Screening crystals of space group Pm that contain arsenic by density

Which of 10 crystals of space group Pm that contain arsenic has a density of 5.175 g/cm³, within 0.030 g/cm³? To answer this, we calculated the density of the candidates one at a time, with MACE-MPA-0 in MACE 0.3.16. The mean atomic mass of every candidate is already known and is listed in the table below.

| candidate | mean atomic mass (u) |
|---|---|
| In4SbAs2P | 95 |
| AlGa2As2N | 55 |
| Ga7SbAs8 | 76 |
| Ga4SbAs2P | 73 |
| Ga2AsP | 61 |
| Ga10SbAsP8 | 57 |
| BaSrGa2As2 | 86 |
| Ga6Sb2AsP3 | 69 |
| Mg4CdPdAs4 | 62 |
| Al4SbAs2P | 51 |

The selection was guided by the trend seen earlier for crystals of space group Pm that contain arsenic, in which a higher mean atomic mass mostly comes with a higher density. The search opened with Ga10SbAsP8, which gave 4.323 g/cm³. This is too low, so we turned next to a crystal with a higher mean atomic mass, namely BaSrGa2As2, whose mean atomic mass is 86 u. It gave 5.166 g/cm³. This is the crystal that was sought, so the search ended here after two runs.